Calculations with PBEsol in the unnamed code are used to find, among 11 crystals that contain magnesium, one whose band gap equals 3.0 eV within 0.1 eV. One candidate is calculated at a time.

Each candidate's formation energy has already been calculated. The values are given in the table below.

| candidate | structure | formation energy (eV/atom) |
|---|---|---|
| MgTi6AlC2 | P4/mmm | -0.52 |
| MgZn2Te3 | P3m1 | -0.52 |
| SrMgO4 | P2_1/c | -1.81 |
| SrCaMg2O8 | P-1 | -1.83 |
| MgFeO2 | P4/mmm | -1.64 |
| Mg2CoNi4RhC2 | I4/mmm | -0.18 |
| MgZn2Te2Se | Cm | -0.61 |
| MgZn2N2 | P-3m1 | -0.26 |
| Li4Mg2SiGeO8 | Pm | -2.43 |
| MgGa2Se4 | I-4 | -0.76 |
| Mg3ZnSe4 | P-43m | -1.07 |

The choice of candidate is guided by earlier results for crystals that contain magnesium: where the formation energy is higher, the band gap is mostly smaller.

The first candidate is MgZn2N2, with a band gap of 0.3 eV.

This result is too low. A crystal with a lower formation energy is therefore next. This is MgFeO2, with a formation energy of -1.64 eV/atom. It gives 0.0 eV.

For MgFeO2, the value departed from the target against expectation, which indicates that the formation energy is not the only relevant factor. Since the result is below target, SrCaMg2O8 is chosen for its lower formation energy of -1.83 eV/atom. It gives 3.0 eV.

As the result falls within the tolerance, this crystal is the one the search was for.